How the band gap of SnS (Pnma) depends on biaxial strain in the (001) plane

For SnS (Pnma), I searched for the biaxial strain in the (001) plane that gives a band gap of 5.278 eV, within 0.010 eV. The runs used LC-ωPBE in VASP. The geometries come from an earlier relaxation with r2SCAN. That is not the method behind the values here. At the moment the only settings I can compute are -1.6, -0.8, 0, +0.8 and +1.6 %.

Starting at 0 %, I got 5.366 eV. That lies above the target. A second run at +0.8 % was needed to find the direction. It gives 5.428 eV.

Drawing a straight line through the last two points puts the target near -1.14 %. The nearest setting I can use is -0.8 %. It gives 5.315 eV. The linear estimate from the last two runs is about -1.32 %. I used -1.6 %, the closest setting, and got 5.282 eV. That result meets the target within the tolerance. No further runs are needed.